This section searches 10 crystals that contain oxygen for an effective electron mass of 0.66 mₑ ± 0.02 mₑ. Calculations use PBE in PySCF 2.15.1, one candidate at a time. Table: minimum direct gap per candidate, from earlier calculations.

```json
[
  {"candidate": "CaMoGeO6", "structure": "P312", "minimum direct gap (eV)": 2.1},
  {"candidate": "BaMoGeO6", "structure": "P312", "minimum direct gap (eV)": 1.6},
  {"candidate": "Ca2ZrHfO6", "structure": "P4mm", "minimum direct gap (eV)": 3.9},
  {"candidate": "LiBiO3", "structure": "C2/c", "minimum direct gap (eV)": 0.9},
  {"candidate": "YGaO3", "structure": "P6_3/mmc", "minimum direct gap (eV)": 2.8},
  {"candidate": "ZrHfO4", "structure": "P-4m2", "minimum direct gap (eV)": 4.4},
  {"candidate": "Ba3ZnP2O", "structure": "P4/mmm", "minimum direct gap (eV)": 0.6},
  {"candidate": "ScBiO3", "structure": "P3m1", "minimum direct gap (eV)": 1.2},
  {"candidate": "YScO3", "structure": "P3m1", "minimum direct gap (eV)": 3.9},
  {"candidate": "ScInO3", "structure": "P3m1", "minimum direct gap (eV)": 2.0}
]
```

In earlier results for crystals that contain oxygen, minimum direct gap and effective electron mass mostly rise together: a larger minimum direct gap means a larger effective electron mass. This informs which candidate is tried.

The search starts with Ba3ZnP2O, which gives 0.55 mₑ.

Since the value is below the target, ScBiO3 is chosen for its larger minimum direct gap (1.2 eV). Result: 0.28 mₑ.

For ScBiO3, the deviation from the target increased despite the trend in minimum direct gap. The rule of thumb does not hold in every case. Since the value is below the target, YGaO3 is chosen for its larger minimum direct gap (2.8 eV). Result: 0.34 mₑ.

The value is too low. ZrHfO4, whose minimum direct gap is larger at 4.4 eV, is calculated next and gives 0.88 mₑ.

Too high. Next candidate with a smaller minimum direct gap: Ca2ZrHfO6 (3.9 eV), result 0.66 mₑ.

The result matches 0.66 mₑ, so this crystal is the one sought. The search ends after five runs.